# Adjustment of biaxial strain in its plane for a prescribed minimum direct gap of MoSeS (single layer)

The biaxial strain in its plane at which the minimum direct gap of MoSeS (single layer) comes to 2.16 eV, within 0.02 eV, is sought. Calculations were performed with HSE06 in VASP. Relaxation of the crystal structures had been carried out with PBE in advance. No settings other than -1, 0, +1 and +2 % were considered in the calculations.

The search is started at 0 %, where 2.04 eV is obtained.

The result lies below the target. To find the direction, a second run is performed at −1 %, which yields 2.17 eV.

The target 2.16 eV is thereby reached within the tolerance, and no further runs were made.

From an interpolation between the runs, exactly 2.16 eV is expected at about −0.92 %.